Which of 12 crystals that contain niobium has a mean nearest-neighbour distance of 2.7568 Å, to within 0.0200 Å? To find out, the mean nearest-neighbour distance is calculated for one candidate at a time with HSE12s in the unnamed code. Each candidate comes with a known mean atomic mass, listed here:

```
candidate    structure  mean atomic mass (u)
Ta5Nb3N8          Amm2                 80.97
NbS          NiAs type                 62.48
NbMo2      cubic Laves                 94.94
NbN          rock salt                 53.46
NbMoAs4           P2/m                 81.42
NbCr2      cubic Laves                 65.63
Ta7NbN8          P-6m2                 91.98
TaNbGe          I4/mmm                115.50
NbRuGe           P-6m2                 88.87
Nb2CrMo3          R-3m                 87.61
NbW2Si6           C222                 69.90
TaNb7N8          P-6m2                 58.96
```

Earlier results for crystals that contain niobium show that those with a higher mean atomic mass mostly have a larger mean nearest-neighbour distance as well, which helps to guide the choice.

First up is NbCr2: its mean nearest-neighbour distance comes out at 2.5611 Å.

Since the value is below the target, a crystal with a higher mean atomic mass comes next. NbMoAs4, whose mean atomic mass is 81.42 u, yields 2.5517 Å.

The result for NbMoAs4 is further from the target than before, against the rule of thumb, which means the mean atomic mass does not tell the whole story. The search goes on regardless. Since the value is below the target, a crystal with a higher mean atomic mass comes next. NbMo2, whose mean atomic mass is 94.94 u, yields 2.7612 Å.

With that result, the search has found its crystal, after three runs.